## Adjusting the volume per atom of LiCrRu2 (Heusler) by biaxial strain in the (001) plane

For LiCrRu2 (Heusler), the task is to locate the biaxial strain in the (001) plane that gives a volume per atom of 12.45 Å³, with a tolerance of 0.01 Å³. The runs are done with PBE in SIESTA. It is worth keeping in mind that the runs are limited to a fixed set of settings, namely -1, -0.5, 0, +0.5 and +1 %.

The search begins at 0 %, where the value is 12.38 Å³. As stretching a crystal usually gives it more volume, and the present value is too low, the search moves towards +1 %. With this setting we obtain 12.51 Å³. Drawing a straight line through the last two results, we expect the target near +0.54 %. We run the closest available setting, +0.5 %, and obtain 12.45 Å³. Since this lies within the tolerance, no further runs are needed. In total the search took three runs.